## Finding the biaxial strain in the (010) plane that gives ZnAl2Ni (P2_1/m) a chosen strain normal to the plane

Using PET-OMat-S in UPET 0.3.1, I searched for the biaxial strain in the (010) plane at which ZnAl2Ni (P2_1/m) has a strain normal to the plane of -2.01 %, with a tolerance of 0.20 %. The calculations were limited to the settings -2, -1, +1 and +2 %. Any answer therefore refers to one of these values rather than to a point in between.

A first run was made at -2 %, and the result is 2.89 %.

It is known that a crystal that is stretched in a plane usually gets thinner across it. As the result up to this point was too high, this pointed towards -1 %, which gave 1.43 %.

The last two runs, joined by a straight line, point to about +1.4 %. At +1 %, the closest setting to that, the value is -1.05 %.

A straight line through the last two runs reaches the target at about +1.8 %. The nearest available setting is +2 %, which gives -2.07 %.

This lies close enough to the target of -2.01 %, and the search was therefore stopped after four runs.

All the calculations mentioned so far are collected in the table below, in chronological order.

```
strain (%)  normal strain (%)
-2                       2.89
-1                       1.43
1                       -1.05
2                       -2.07
```